The task is to identify which of 9 crystals of space group Cmmm has a maximum zone-centre phonon frequency without LO shift of 812.60 cm⁻¹, within 20.00 cm⁻¹. The maximum zone-centre phonon frequency without LO shift is calculated for one candidate at a time with PET-OMat-S in UPET 0.3.1.

The candidates and their mean nearest-neighbour distance, as obtained in earlier calculations, are listed in the table below.

```
candidate	mean nearest-neighbour distance (Å)
Co2PdPt	2.655
GeTeO4	1.984
ZnCoF4	2.057
Al4Ni3Pt	2.526
Al4CuRh	2.534
TaCo2Mo	2.656
Ti2AlCo4Ag	2.512
TaV3O8	1.960
In3Ni2Pd	2.687
```

Among crystals of space group Cmmm, a larger mean nearest-neighbour distance has in earlier results mostly gone with a lower maximum zone-centre phonon frequency without LO shift. The choice of candidates is guided accordingly.

The initial candidate is In3Ni2Pd, which gives 228.68 cm⁻¹.

To raise the result, the next crystal has a smaller mean nearest-neighbour distance: GeTeO4, at 1.984 Å. Its calculation gives 631.93 cm⁻¹.

With the result too low, a candidate with a smaller mean nearest-neighbour distance is selected, namely TaV3O8 at 1.960 Å. It yields 813.73 cm⁻¹.

This is the crystal in question, and no further candidates are examined.